Crystals that contain barium: search for a given mean nearest-neighbour distance

We searched 10 crystals that contain barium for one with a mean nearest-neighbour distance of 2.21 Å (within 0.01 Å). Candidates were calculated one after another with MACE-MPA-0 in MACE.

We used the known mean atomic mass of the candidates, listed here.

| candidate | structure | mean atomic mass (u) |
|---|---|---|
| Ba4Si3GeO12 | P1 | 45 |
| BaTiAl2O6 | P2_1/m | 34 |
| BaZrO2 | R3m | 65 |
| BaReO3 | cubic perovskite | 74 |
| Ba2SrTi3O9 | P4/mmm | 43 |
| Ba2H3S6N | P-62m | 40 |
| BaHfAl2O6 | R32 | 47 |
| BaZr2PbO6 | Cmcm | 62 |
| Ba2HfRuO6 | Fm-3m | 65 |
| Ba2TiRuO6 | Fm-3m | 52 |

The choice followed earlier results for crystals that contain barium, in which a higher mean atomic mass was mostly accompanied by a larger mean nearest-neighbour distance.

1. A first calculation for Ba4Si3GeO12 gave 1.86 Å.
2. Since the result was too low, we chose BaReO3, with a higher mean atomic mass (74 u). Its result was 2.20 Å.

This crystal met 2.21 Å, which ended the search after two runs.